Which of 17 crystals that contain gallium has an estimated Vickers hardness of 2.92 GPa, to within 0.10 GPa? To answer this, the estimated Vickers hardness is calculated with SevenNet-0 in SevenNet 0.13.0 for one candidate at a time. Previous calculations supply the following values of the formation energy for the candidates.

```
candidate,formation energy (eV/atom)
Al10GaInP6N6 (P1),-0.622
GaAlAs2 (R3m),-0.429
Ga6SbAsP4 (Cm),-0.342
GaIn2As2P (P3m1),-0.260
AlGa2SbAs2 (P3m1),-0.305
Ga4SbAsP2 (P-42m),-0.306
Al3GaIn2P2N4 (P1),-0.456
Ga3InSb2P2 (R3m),-0.196
AlGa2As3 (C222_1),-0.405
Al3GaIn2P5N (P31m),-0.413
GaIn2P3 (Cc),-0.271
GaAlSb2 (R3m),-0.166
AlGa3SbAs3 (Pm),-0.321
GaAlP2 (R3m),-0.541
GaIn6Sb7 (R3m),-0.114
Ga7Sb2P5 (R3m),-0.298
AlGaBAs3 (P3m1),-0.115
```

Earlier results for crystals that contain gallium show that those with a higher formation energy mostly have a lower estimated Vickers hardness, and this guides the choice of candidates.

For Ga4SbAsP2, the first candidate, the calculation yields 3.86 GPa. To lower the result, the search moves to a higher formation energy, selecting GaAlSb2 (-0.166 eV/atom). The value obtained is 2.54 GPa. A straight line through the last two results places the target at a formation energy of about -0.206 eV/atom. Of the remaining candidates, Ga3InSb2P2 comes closest, with -0.196 eV/atom, and gives 2.86 GPa. This crystal is therefore the one sought, and the search ends.